**Finding a target transverse speed of sound among crystals that contain lead**

Which of 10 crystals that contain lead has a transverse speed of sound of 1.61 km/s, within 0.08 km/s? We calculate the transverse speed of sound with PBEsol in the unnamed plane-wave code, one candidate at a time. From earlier calculations, the candidates have the following volumes per atom:

```json
[
  {"candidate": "MgPbAsP (I2_12_12_1)", "volume per atom (Å³)": 27.53},
  {"candidate": "In3Ru2Pb (Fmmm)", "volume per atom (Å³)": 21.27},
  {"candidate": "Sn2Pb2TeSe2S (P4/mmm)", "volume per atom (Å³)": 27.98},
  {"candidate": "Ba2TiPbO6 (P4/mmm)", "volume per atom (Å³)": 14.07},
  {"candidate": "ScVPb2O6 (Amm2)", "volume per atom (Å³)": 13.42},
  {"candidate": "Sn3PbSeS3 (Immm)", "volume per atom (Å³)": 24.84},
  {"candidate": "Cs2Pb2I3Br3 (Cmmm)", "volume per atom (Å³)": 44.86},
  {"candidate": "Ba2TiPbO6 (Amm2)", "volume per atom (Å³)": 14.39},
  {"candidate": "SiPbC2 (P3m1)", "volume per atom (Å³)": 14.00},
  {"candidate": "GeSn2Pb2 (Imm2)", "volume per atom (Å³)": 34.87}
]
```

The choice follows a trend seen in earlier results for crystals that contain lead. Those with a larger volume per atom mostly have a lower transverse speed of sound.

We start with SiPbC2. Its transverse speed of sound comes out as 3.48 km/s.

Since the value is too high, we choose Cs2Pb2I3Br3, whose volume per atom is larger at 44.86 Å³. Its result is 1.21 km/s.

Since the value is too low, we choose GeSn2Pb2, whose volume per atom is smaller at 34.87 Å³. Its result is 1.51 km/s.

A straight line through the last two results puts the target at a volume per atom of about 31.54 Å³. Of the remaining candidates, Sn2Pb2TeSe2S comes closest (27.98 Å³) and gives 1.96 km/s.

The search ends without a match. The results so far and the search rule place the wanted crystal at a volume per atom between 27.98 Å³ and 34.87 Å³, but no untried candidate falls in that range. The closest result is that of GeSn2Pb2, at 1.51 km/s.